Objective: find the pressure at which the minimum direct gap of Cl (Cmce) reaches 6.882 eV within 0.070 eV. Each run is a QSGW calculation in VASP. Structural relaxation was performed separately, with HSE06+D3. Runs are available only at the following settings: 0, 1.5, 3 and 6 GPa.

Starting at 0 GPa, the result is 7.559 eV. First run: boundary setting, value too high. Consequently only one direction is open. The next run, with 3 GPa, returns 6.526 eV. Assuming a linear dependence between the last two runs gives 2.0 GPa. The closest setting available, 1.5 GPa, yields 6.867 eV. The tolerance is met. No further runs are made.